Calculations with MACE-MPA-0+D3(BJ) in MACE are made one candidate at a time to find which of 14 crystals that contain antimony has a maximum zone-centre phonon frequency without LO shift of 591.71 cm⁻¹, within 20.00 cm⁻¹.

The table lists the mean nearest-neighbour distance of the candidates, as obtained in earlier calculations.

```
candidate	mean nearest-neighbour distance (Å)
LaIn2SbO6 (P-3m1)	2.18
Al2Ga2Sb3P (Pm)	2.51
AlIn2Sb3 (P3m1)	2.75
In5Sb2As2P (Imm2)	2.64
AgSbH4O4 (P2/m)	1.25
VFeSb (half-Heusler)	2.48
K3TaSb2O9 (P-3m1)	2.16
Sb4AsTe4Br (Cm)	2.92
Al2GaSbAs2 (Imm2)	2.48
Al3SbAs2 (Imm2)	2.48
In6SbAsP4 (Cm)	2.58
InSbSe3 (R3m)	2.77
InAlSb2 (P-4m2)	2.70
BiSb3S6 (Cm)	2.69
```

As a guide, earlier data on crystals that contain antimony show that the maximum zone-centre phonon frequency without LO shift is mostly lower for those whose mean nearest-neighbour distance is larger.

The search starts with BiSb3S6, which gives 281.90 cm⁻¹. Since the value falls short of the target, a crystal with a smaller mean nearest-neighbour distance is chosen next. This is In6SbAsP4, at 2.58 Å, which gives 326.84 cm⁻¹. The result is too low. The next candidate, VFeSb, has a smaller mean nearest-neighbour distance (2.48 Å) and gives 234.11 cm⁻¹. With VFeSb, the result moved away from the target instead of toward it. The mean nearest-neighbour distance evidently does not account for everything, and the search continues. With the result too low, the search turns to a smaller mean nearest-neighbour distance. LaIn2SbO6, with 2.18 Å, gives 588.39 cm⁻¹. This lies inside the tolerance, which identifies this crystal as the one sought.